Out of 9 crystals of two elements, I looked for one with a bulk modulus of 222.5 GPa, within 7.0 GPa. Each candidate was calculated in turn using PET-OMAD-S in UPET 0.3.1. For each of the candidates, the volume per atom is known from previous calculations. These values are given below.

| candidate | volume per atom (Å³) |
|---|---|
| SiPb3 (P-4m2) | 35.29 |
| HfAs (rock salt) | 19.23 |
| SrPd (Cmcm) | 26.19 |
| Mg3Ag13 (P4mm) | 16.84 |
| SrAl4 (I4/mmm) | 21.75 |
| ZrC (rock salt) | 12.72 |
| Pd2Si (antifluorite) | 15.03 |
| ScAl (CsCl type) | 18.70 |
| AlMo3 (Pm-3n) | 14.88 |

Earlier results for crystals of two elements show that those with a larger volume per atom mostly have a lower bulk modulus, and this was used to guide the choice of candidates.

For the first candidate, ScAl, the bulk modulus is 74.4 GPa. The result falls short of the target, so ZrC was chosen for its smaller volume per atom (12.72 Å³). It gives 229.6 GPa. Based on a straight line through the last two results, the volume per atom needed is about 12.99 Å³. The closest remaining candidate is AlMo3 (14.88 Å³), giving 227.3 GPa. This lies close enough to the target of 222.5 GPa, so the search ended with this crystal after three runs.